At which shear strain between [010] and [001] does the mean nearest-neighbour distance of LiAg3O2 (Ibam) reach 2.0566 Å, within 0.0006 Å? This is answered here by calculations with PBEsol in VASP. Keep in mind that runs exist only for 0, +1.12, +2.25 and +3.38 %, so the answer must be one of these settings.

Run one is made at +1.12 %. It gives 2.0520 Å. The value falls short of the target, but from one run the direction cannot be known. A second run at +2.25 % gives 2.0476 Å. Drawing a straight line through the last two points gives about −0.1 % for the target. The nearest setting we can use is 0 %. It gives 2.0563 Å. This is within the tolerance, so the search ends here.